The task is to find, among 12 crystals of space group Cmcm that contain selenium, a crystal whose volume per atom lies within 0.900 Å³ of 36.067 Å³. Candidates are calculated one after the other with PBE in VASP 6.6.1.

Each candidate's mean atomic mass is known beforehand and is shown in the following table.

\begin{tabular}{lr}
\hline
candidate & mean atomic mass (u) \\
\hline
CuSeO4 & 34 \\
RbNdCoSe3 & 88 \\
Sn2PbSeS2 & 98 \\
RbHgSe & 122 \\
CuSe & 71 \\
MgSeO4 & 28 \\
CsFe2Se3 & 80 \\
CsDyMnSe3 & 98 \\
Cu3Se2S & 63 \\
CdSeO4 & 43 \\
KFe2Se3 & 65 \\
CsYCdTe2Se & 111 \\
\hline
\end{tabular}

For crystals of space group Cmcm that contain selenium, earlier results indicate that the mean atomic mass and the volume per atom tend to rise together: a higher mean atomic mass mostly means a larger volume per atom. The choice of candidates follows this.

The search starts with CuSeO4, which gives a volume per atom of 12.727 Å³. This is too low, so a crystal with a higher mean atomic mass is next: CsYCdTe2Se, whose mean atomic mass is 111 u. It gives 36.443 Å³. With this, the search has found the crystal it was looking for after two runs.